# Maximum zone-centre vibration frequency of Si5SnN8 (Pm) as a function of share of Si replaced by Ge

The maximum zone-centre vibration frequency of Si5SnN8 (Pm) depends on the share of Si replaced by Ge. The setting at which it reaches 984 cm⁻¹, within 4 cm⁻¹, is located here by calculations with HSE06 in the unnamed code. It should be understood that results can be obtained solely at 40, 60, 80 and 100 %.

Starting at 40 %, one obtains 1043 cm⁻¹. A value that is too high at the extreme setting used first confines the search to one side. Accordingly, the next run is made at 80 % and gives 983 cm⁻¹. With 983 cm⁻¹ at 80 %, the target is met after two runs. Interpolated between the runs, the exact target of 984 cm⁻¹ lies at approximately 79.3 %.